The task: find the biaxial strain in the plane normal to [111] at which the minimum direct gap of AlN (zinc blende) comes to 3.52 eV, within 0.04 eV. The runs use PBEsol in the unnamed code. Each run must use one of the listed settings. These are -2.5, -2.08, -1.67, -1.25, -0.83, -0.42, 0, +0.42, +0.83, +1.25, +1.67, +2.08 and +2.5 %.

We start at 0 %. The result is 4.06 eV. Above target. To learn which way to move, a second run is made at +1.67 %. It gives 3.69 eV. Draw a straight line through the last two results. It hits the target at about +2.44 %. We run the nearest setting, +2.5 %, and get 3.51 eV. The result matches 3.52 eV within the tolerance. We stop here.